The pressure at which Au (fcc) reaches a target density

The task is to set the pressure so that the density of Au (fcc) is 19.899 g/cm³, give or take 0.070 g/cm³. We use PBEsol calculations in ABINIT 10.8.3. The runs are limited to 0, 4, 8 and 16 GPa.

We start at 0 GPa. The result is 19.152 g/cm³. It is known that pressure raises the density. The current value is too low, so the next setting was 8 GPa. This run gave 19.946 g/cm³.

So the target of 19.899 g/cm³ is met within the tolerance. It took two runs. To reach exactly 19.899 g/cm³, interpolation between the runs suggests a setting of about 7.53 GPa.